This search looks for the biaxial strain in the (0001) plane that brings the minimum direct gap of Mo2Se3S (P3m1) to 1.07 eV within 0.02 eV, using PySCF with LDA. The geometries going into these calculations come from a prior relaxation with rev-vdW-DF2. You can choose from 0, +1, +2 and +3 %. Other settings cannot be run.

At 0 %, the first calculation comes out at 1.13 eV. With the first run at the end of the range already too high, every remaining candidate lies on one side. The workflow picks +2 % and obtains 0.93 eV.

From the last two runs, a linear estimate lands at about +0.6 %. The closest setting we have is +1 %. There the value is 1.03 eV. No available setting meets the target. Neighbouring settings 0 % and +1 % bracket 1.07 eV, yet both results fall outside the tolerance. Of the two, +1 % comes closest at 1.03 eV, and linear interpolation puts the target near +0.6 %.